Calculations with PET-MAD-S 1.6 in UPET are used to find the share of P replaced by N at which the shear modulus of In4AsP3 (P-43m) comes to 28.1 GPa, within 0.4 GPa. For this question the available settings are 0, 33.3, 66.7 and 100 %. No other values can be computed.

The search starts at 100 %, with a result of 41.4 GPa. The first run used a setting at one end of the available range, and its result was too high. Only settings on one side of it remain, so the next run uses 33.3 %, which gives 29.3 GPa. The value moved toward the target without reaching it. Going further, to 0 %, gives 28.2 GPa. This result, 28.2 GPa at 0 %, lies within the tolerance, and the search ends after three runs.